Search among crystals of four elements for a crystal with the wanted maximum zone-centre phonon frequency without LO shift

Candidates come from a set of 10 crystals of four elements, and SevenNet-l3i5 calculations in SevenNet 0.13.0 give the maximum zone-centre phonon frequency without LO shift of each in turn until one reaches 412.50 cm⁻¹, within 20.00 cm⁻¹. From earlier calculations, the volume per atom of every candidate is already known:

```json
[
  {"candidate": "NaScZr2O6", "structure": "Pmm2", "volume per atom (Å³)": 14.5},
  {"candidate": "Hf2Ta3WC6", "structure": "C2", "volume per atom (Å³)": 11.5},
  {"candidate": "Co3Pd2Si3Ge2", "structure": "Cmmm", "volume per atom (Å³)": 13.9},
  {"candidate": "SrTi2PbO6", "structure": "Fm-3m", "volume per atom (Å³)": 12.4},
  {"candidate": "LiTa2AuO6", "structure": "R3", "volume per atom (Å³)": 12.0},
  {"candidate": "Zn5TeSe3S", "structure": "Imm2", "volume per atom (Å³)": 24.1},
  {"candidate": "Sr2NiCuSb2", "structure": "P-6m2", "volume per atom (Å³)": 25.8},
  {"candidate": "Na2LiBiO4", "structure": "P-6m2", "volume per atom (Å³)": 14.0},
  {"candidate": "AlInSbP", "structure": "Pmm2", "volume per atom (Å³)": 28.1},
  {"candidate": "Zn3Cd2Se2S3", "structure": "R3m", "volume per atom (Å³)": 24.0}
]
```

Earlier results for crystals of four elements show that those with a larger volume per atom mostly have a lower maximum zone-centre phonon frequency without LO shift. This guides the choice of the next candidate. For the first candidate, SrTi2PbO6, the calculation yields a maximum zone-centre phonon frequency without LO shift of 789.99 cm⁻¹. To bring the result down toward the target, we choose a larger volume per atom: Zn3Cd2Se2S3 with 24.0 Å³, giving 306.82 cm⁻¹. To bring the result up toward the target, we choose a smaller volume per atom: NaScZr2O6 with 14.5 Å³, giving 760.33 cm⁻¹. No untried candidate has volume per atom between 14.5 Å³ and 24.0 Å³, which is where the results and the search rule place the wanted crystal. The search therefore ends here. The closest value comes from Zn3Cd2Se2S3, with 306.82 cm⁻¹.